## Choice of the biaxial strain in the (001) plane for a wanted volume per atom in Zn2SO4 (P2/c)

The biaxial strain in the (001) plane is sought at which the volume per atom of Zn2SO4 (P2/c) reaches 14.51 Å³, within 0.03 Å³. This is answered by calculations with MACE-MPA-0+D3(BJ) in MACE. The runs are limited to -1.5, -0.75, 0, +0.75 and +1.5 %.

A first run at 0 % gives 14.37 Å³. The present value is too low. The side to search is set by a known relation: stretching a crystal usually gives it more volume. Accordingly +0.75 % is used. It yields 14.50 Å³. This lies within the tolerance of the target. The search is finished after two runs.